Target: a density of states near the Fermi level of 1.121 states/eV per atom ± 0.010 states/eV per atom for Co (fcc). The setting varied is thickness of a film with (111) faces, and each run is a PBEsol calculation in SIESTA. The available settings are limited to 6, 10, 14 and 18 Å.

Starting at 18 Å, the value obtained is 1.061 states/eV per atom. An undershoot at the very first run, which used the outermost setting, leaves a single direction open. Moving one step in that direction, to 10 Å, gives 1.123 states/eV per atom. This is within the tolerance of the target, so the search ends here.